Here the task is to tune the strain along [110] under uniaxial stress until the maximum zone-centre phonon frequency without LO shift of ZrO2 (P4_2/nmc) is 634.83 cm⁻¹, within 0.60 cm⁻¹. The runs are done with PBEsol in VASP. The settings you can choose from are 0, +1.2, +2.4 and +3.6 %, and nothing in between can be run.

The calculation at 0 % comes out at 641.47 cm⁻¹. With +2.4 %, the next run gives 634.52 cm⁻¹. This is the only direction left, because the first run used the last setting at one end of the range and its value was too high. That meets the target of 634.83 cm⁻¹ within the tolerance, and the search ends.